# Finding the biaxial strain in the (001) plane that gives Ba2SnO4 (I4/mmm) a chosen strain normal to the plane

The aim is to find the biaxial strain in the (001) plane for which Ba2SnO4 (I4/mmm) has a strain normal to the plane of 0.57 %, with a tolerance of 0.10 %. Each run is a calculation with r2SCAN in the unnamed code. Keep in mind that runs exist for -1.6, -0.8, +0.8 and +1.6 % only.

The search begins with a run at +0.8 %. The result is -0.56 %.

We know that a crystal that is stretched in a plane usually gets thinner across it. With the value too low, the next run uses -1.6 % and gives 1.21 %.

A linear estimate from the last two runs puts the target near -0.73 %. We use the closest available setting, -0.8 %, and get 0.61 %.

The result lies within the tolerance, and no further runs are needed.